At which strain along a shortest lattice vector under uniaxial stress does the minimum direct gap of As2Se3 (single layer) reach 0.80 eV, within 0.01 eV? We answer this with LDA calculations in GPAW. The accessible settings are restricted to -2.4, -1.2, 0, +1.2 and +2.4 %.

The search begins at 0 %, with a result of 0.85 eV. The value is too high. To learn which way to move, a second run at −1.2 % is made, giving 0.90 eV.

The last two results, joined by a straight line, meet the target at roughly +1.2 %. At +1.2 %, the nearest setting, the calculation yields 0.80 eV. The search is complete after three runs, since this value matches the target within the tolerance.